# Setting the lattice parameter a of In4Sb3N (P-43m) through the share of In replaced by Al

Calculations with MACE-MPA-0, carried out in MACE 0.3.16, are used to find the share of In replaced by Al at which In4Sb3N (P-43m) has a lattice parameter a of 5.7258 Å, to within 0.0200 Å. At settings other than 0, 25, 75 and 100 %, no runs could be done.

A first run is made at 25 %. It gives 6.0731 Å. As the value is too high and its dependence on the setting is not yet known, a second calculation is performed at 75 %. It yields 5.8299 Å. A straight line through the last two runs reaches the target at about 96 %. The nearest available setting is 100 %, which gives 5.7214 Å. The result therefore agrees with the target of 5.7258 Å within the tolerance, and no further run is needed.

Each of the runs discussed above appears in the table below, in order of execution.

```
share replaced (%)	a (Å)
25	6.0731
75	5.8299
100	5.7214
```